To find the biaxial strain in the (001) plane at which Nb5V2C3N4 (Imm2) has a density of 7.53 g/cm³ (within 0.02 g/cm³), I ran a series of PET-OMAD-S calculations with UPET 0.3.1. The choice is restricted to -2.4, -1.2, 0, +1.2 and +2.4 %, since those are the only settings at which runs can be made.

At 0 %, the first result is 7.65 g/cm³. The value so far is too high, and since stretching a crystal usually lowers its density, the next setting to try is +2.4 %, which gives 7.44 g/cm³. Drawing a straight line through the two most recent points puts the target near +1.4 %, so the next run is at +1.2 %, the closest setting available, and it yields 7.54 g/cm³. That meets the target within the tolerance, so we can stop here.